We want to know at what pressure the volume per atom of CdAg (CsCl type) comes to 17.83 Å³, give or take 0.05 Å³. To find out, we run PBEsol in the unnamed plane-wave code. Calculations are limited to this set: 0, 1.5, 3 and 6 GPa.

At 0 GPa, our first calculation gives 18.08 Å³. A value that is too high has to be corrected, and because pressure lowers the volume per atom, the correction means going to 3 GPa. That run gives 17.57 Å³. The linear estimate from the last two runs is about 1.5 GPa. At 1.5 GPa, the nearest available setting, we get 17.81 Å³. This is within the tolerance of the target, so the search stops here.

Below is the full list of runs, kept in the order in which they were made.

| pressure (GPa) | volume per atom (Å³) |
|---|---|
| 0 | 18.08 |
| 3 | 17.57 |
| 1.5 | 17.81 |